## Which of the sheets that contain indium has the wanted interlayer binding energy

To find which of 9 sheets that contain indium comes within 0.005 J/m² of an interlayer binding energy of 0.188 J/m², I ran PBE+D3(BJ) in Quantum ESPRESSO for one candidate at a time. Previous calculations provide the layer spacing for all candidates, as follows:

```
candidate                           form  layer spacing (Å)
In2SeS            turned 180°, S over In             8.2474
InPN2              turned 180°, N over N             7.1215
GaInSe2             parallel, Se over Ga             8.1591
InS            parallel, S over a hollow             8.0559
InSe             turned 180°, Se over Se             9.0924
GaInO2      turned 180°, O over a hollow             6.8322
GaInS2             turned 180°, S over S             8.5644
GaInSeS    turned 180°, Se over a hollow             8.0155
InTe          parallel, Te over a hollow             8.6936
```

Earlier results for sheets that contain indium show that those with a larger layer spacing mostly have a lower interlayer binding energy. I used this to choose the candidates. First candidate: InPN2, giving 0.391 J/m². The value is too high, so a larger layer spacing is needed. InSe, at 9.0924 Å, gives 0.188 J/m². That meets the target of 0.188 J/m², and the search stops after two runs.